Goal for Zr3TiO8 (P-4m2): find the pressure at which its volume per atom reaches 11.026 Å³, within 0.020 Å³. We calculate this with MACE-MPA-0 in MACE. The available settings are limited to 0, 2, 4 and 6 GPa, and the answer must be sought among these.

At 4 GPa the first run comes out at 11.142 Å³. With the value too high and knowing that pressure lowers the volume per atom, we step over to 6 GPa. That run gives 11.023 Å³. That is within the tolerance, so the search stops here after two runs.